You wanted to know what share of O replaced by F brings the lattice parameter b of NaCuO2 (C2/m) to 2.828 Å, give or take 0.005 Å. I ran MACE-MPA-0 calculations in MACE to find out. The calculations can only be run at 0, 8.33, 16.67 and 25 %.

I started at 8.33 %, which gave 2.791 Å. Since the result is below the target and one run says nothing about the direction, I ran a second calculation at 0 %, which came to 2.760 Å. Drawing a straight line through the last two results gives about 18.3 % for the target. The closest setting I could use was 16.67 %, and there the result was 2.825 Å. That falls within the tolerance, so no further runs were needed.